# Searching crystals that contain carbon for a wanted minimum direct gap

Among 15 crystals that contain carbon, I searched for one with a minimum direct gap of 4.0 eV, to within 0.2 eV, calculating candidates one by one with LDA in GPAW.

Earlier calculations give the following formation energy for the candidates:

| candidate | formation energy (eV/atom) |
|---|---|
| HfC (zinc blende) | −0.257 |
| B4C (R-3m) | −0.031 |
| TiSi2C3 (I-4m2) | −0.083 |
| SrCN2 (R-3m) | −1.013 |
| Si2CO6 (C2) | −2.425 |
| HfSiC2 (P6_3mc) | −0.005 |
| TaAlC2 (P6_3mc) | 0.022 |
| Fe3RuC4 (R3) | 0.450 |
| SrAl2C2 (P-3m1) | −0.159 |
| VAlC2 (P6_3mc) | 0.170 |
| ZrSi5C6 (P3m1) | −0.124 |
| BaCO3 (P6_3/mmc) | −2.473 |
| Si7SnC8 (P3m1) | −0.056 |
| CaC2 (I4/mmm) | 0.099 |
| CO2 (P6_222) | −0.968 |

For crystals that contain carbon, earlier results suggest that the minimum direct gap is mostly smaller when the formation energy is higher. I pick the next candidate with this in mind.

Starting with Si2CO6, I obtain a minimum direct gap of 6.4 eV. That is too high, so I take a crystal with a higher formation energy: SrCN2, with −1.013 eV/atom. It gives 4.1 eV. This crystal meets the target within the tolerance, and I stopped after two runs.